Using VASP with PBE, runs for TiSi2C3 (I-4m2) at different values of biaxial strain in the (001) plane are made until the band gap comes within 0.004 eV of 0.876 eV. Only -2, -1, 0, +1 and +2 % are available as settings for the runs.

The search starts at 0 %, which gives 0.850 eV. The value lies below the target. Since one run cannot tell which direction helps, a second is made at −2 %, with 0.792 eV. A straight line through the last two runs reaches the target near +0.9 %. The nearest available setting is +1 %, which gives 0.863 eV. From the last two runs, a linear estimate gives roughly +1.5 %. The closest setting that can be run is +2 %, and it yields 0.874 eV. That is within tolerance, so the search stops here.